Using PET-OMAD-S in UPET 0.3.1, we search for the pressure at which the mean nearest-neighbour distance of CoMo2 (fluorite) lies within 0.0030 Å of 2.4268 Å. Runs are available only at 0, 4, 8 and 16 GPa, and no intermediate settings may be used.

A first calculation at 4 GPa yields 2.4424 Å.

So far the value is too high. Since pressure usually brings the atoms closer together, the next setting should lie on the side that corrects this, and we therefore try 16 GPa, which gives 2.4062 Å.

A linear estimate from the last two points puts the target at roughly 9.2 GPa, so the next run is at 8 GPa, the nearest setting we can use. It yields 2.4280 Å.

The result is within the tolerance of the target, so we stop here, having made three runs.